At what strain along [001] under uniaxial stress does the volume per atom of Ba3HfTi2O9 (Amm2) come to 13.842 Å³, within a tolerance of 0.020 Å³? Calculations with MACE-MPA-0 in MACE 0.3.16 are used to find out. Calculations for this entry are available only at -1, 0, +1 and +2 %.

At +2 %, the starting point, the calculation yields 14.081 Å³. Given that stretching a crystal usually gives it more volume, a result that is too high calls for a move toward 0 %. The run there gives 13.855 Å³. This result lies within the tolerance, and the search ends.